At which strain along [010] under uniaxial stress does the mean nearest-neighbour distance of Ba4TiRuO8 (Cmmm) reach 2.1677 Å, within 0.0010 Å? Calculations with PBEsol in VASP answer this. Runs are possible only at -1.5, -1, -0.5 and 0 %.

At 0 %, the first run gives 2.1881 Å. So far the result is too high. Because stretching a crystal usually moves its atoms apart, the search turns to -1 %. The run there gives 2.1747 Å.

A straight line through the last two runs reaches the target at about -1.52 %. The nearest available setting, -1.5 %, gives 2.1681 Å. The target of 2.1677 Å is met within the tolerance, and the search is complete after three runs.